Among crystals of space group Cc, a crystal with the right volume per atom

This search aims to find which of 12 crystals of space group Cc reaches a volume per atom of 25.6 Å³, to within 0.4 Å³. The calculations use LDA in CP2K 2026.2, one crystal after another.

The table below lists the mean atomic mass of each candidate, which is already known.

```
candidate,mean atomic mass (u)
AlIn2P3,58
Al3AsP2,36
Al3BP4,27
MgZnSeS,50
Na4SnO3,32
Si3Ge3N8,30
Si5GeP8,33
SiSn,73
Na4GeO3,27
BiSbSe3,114
ZnSnSbP,84
Na4PbO3,43
```

For crystals of space group Cc, previous calculations show that those with a higher mean atomic mass usually also have a larger volume per atom, and the search makes use of this trend.

First in line is Si3Ge3N8, with a calculated volume per atom of 11.1 Å³.

Being too low, the result points towards a higher mean atomic mass, so BiSbSe3 is tried next. Its mean atomic mass is 114 u, and it yields 26.5 Å³.

Since the value is above the target, the search moves to a crystal with a lower mean atomic mass, namely ZnSnSbP (84 u), which gives 25.5 Å³.

This is within the tolerance of the target value, so this crystal is the answer.